Let's find the share of Se replaced by S at which the lattice parameter a of CdCu2SnSe4 (I-42m) hits 5.7146 Å, within 0.0100 Å. We use the unnamed code with r2SCAN for each run. The list of possible settings is short: 0, 25, 50, 75 and 100 %. Nothing outside that list can be run.

Starting at 100 %, we get 5.5821 Å.

Since the first run sat at one end of the range and its value was already too low, there is only one direction left to go. So we move to 50 %, which gives 5.7102 Å. That is within the tolerance, and the search stops after two runs.